Among 11 crystals that contain silver, the crystal with a bulk modulus of 61.32 GPa, within 4.00 GPa, was searched for by calculating candidates individually with PET-OMAD-S in UPET 0.3.1. The table below gives the formation energy of every candidate as known from previous calculations.

| candidate | structure | formation energy (eV/atom) |
|---|---|---|
| Li3Ag3Sn2 | Pmm2 | −0.28 |
| AgSe3 | Im-3m | −0.01 |
| AlCuAg | Imma | −0.12 |
| CuAgHgSnS4 | I-4 | −0.29 |
| AgMo | Cmmm | 0.47 |
| LiLa2Ag3 | R-3m | −0.25 |
| GaAgTe2 | I-42d | −0.21 |
| Ag9Pd5 | P3m1 | 0.00 |
| AgInTe2 | R3m | −0.16 |
| GaAg2BSe4 | I-4 | −0.24 |
| Cu3Ag3Sn2 | Pm | 0.02 |

Earlier data for crystals that contain silver suggest that the formation energy and the bulk modulus vary together: where the formation energy is higher, the bulk modulus is mostly higher as well. The choice of candidates followed this pattern.

The first candidate, AlCuAg, gave a bulk modulus of 111.25 GPa.

The result lies above the target. The next candidate, CuAgHgSnS4, has a lower formation energy (−0.29 eV/atom) and gave 64.65 GPa.

This crystal thus satisfies the target of 61.32 GPa and concludes the search.